For 11 crystals of space group F-43m I look for a longitudinal speed of sound of 6.6 km/s, allowing 0.1 km/s. The longitudinal speed of sound is calculated in UPET with PET-OMat-S, one candidate after another.

The following table collects the mean nearest-neighbour distances of the candidates, taken from earlier calculations.

| candidate | mean nearest-neighbour distance (Å) |
|---|---|
| Co4WMo | 2.47 |
| BaSrMgReO6 | 2.14 |
| BeFeNiSi | 2.34 |
| TaMnAlCo | 2.57 |
| ErScGaAu | 3.02 |
| ErYZnCd | 3.17 |
| BeMoO4 | 1.65 |
| K2InTl | 3.56 |
| Zr5SnN8 | 2.14 |
| FeNi4GeO8 | 1.90 |
| TiMnRhGe | 2.59 |

I choose candidates with the help of earlier results for crystals of space group F-43m: in these, the mean nearest-neighbour distance and the longitudinal speed of sound mostly move in opposite directions, so a larger mean nearest-neighbour distance points to a lower longitudinal speed of sound.

ErScGaAu comes first and gives 3.4 km/s. The result stays under the target, so the next candidate should have a smaller mean nearest-neighbour distance. For FeNi4GeO8, with 1.90 Å, I get 6.6 km/s. The search is complete after two runs, since this is the crystal sought.